On the choice of strain along [0001] under uniaxial stress that gives FeCo (R-3m) a desired transverse strain

This section follows a search for the strain along [0001] under uniaxial stress that gives FeCo (R-3m) a transverse strain of -0.429 %, within 0.050 %, the transverse strain being calculated with PBEsol in VASP 6.6.1. At our disposal are runs at the settings -1.5, -0.75, +0.75 and +1.5 % and at no others, and it is within this set that the answer has to be found.

Starting at -0.75 %, one obtains 0.270 %. It is known that a crystal that is stretched in one direction usually shrinks across it. With the current value too high, this fixes the side on which the search must continue, and the run with +0.75 % returned -0.243 %.

A linear estimate from the last two results places the target at about +1.29 %, so the next run is made at +1.5 %, the closest setting available, and gives -0.447 %. This meets the target -0.429 % within the tolerance, which concludes the search after three runs.